Problem: find the shear strain between [1-100] and [0001] for which the mean nearest-neighbour distance of HfSeS (P3m1) equals 2.5763 Å within a tolerance of 0.0004 Å. Calculations use SevenNet-l3i5+D3(BJ) in SevenNet. Consider only 0, +2.25, +4.5 and +6.75 %, since runs at any other setting are not possible here.

We begin at +6.75 % and obtain 2.5733 Å.

The first value is too low, and it was obtained at an end of the range. Only one direction is left. Setting +4.5 % gives 2.5766 Å.

The result is within the tolerance of the target value, so no further run is needed. The search took two runs.